Calculations with rev-vdW-DF2 in VASP 6.6.1 are used to find the pressure that gives TlAuAsCl (P3m1) a density of states near the Fermi level of 0.633 states/eV per atom, with a tolerance of 0.007 states/eV per atom. Runs are available at 0, 1, 2, 3 and 4 GPa and at no intermediate or further settings.

The first run, at 0 GPa, gives 0.559 states/eV per atom.

With the first run at the edge of the range giving too low a value, the search could only move in one direction. 2 GPa was therefore used next and gave 0.633 states/eV per atom.

This is within the tolerance, so the search ends after two runs.